So, for BaSrTi2O6 (I4mm): which biaxial strain in the (001) plane brings its in-plane stress to 3.1 GPa, to within 0.6 GPa? We'll work it out with PBE, using SIESTA 5.4.2. We can only run it at -2.4, -1.2, +1.2 and +2.4 %, so those are the settings to pick from.

The first run, at +2.4 %, gives 6.3 GPa. So far the result is too high. The physics helps here: more stretching needs more tensile stress. Following that, we pick +1.2 %, which comes out at 3.3 GPa. So we're within the tolerance, and that ends the search.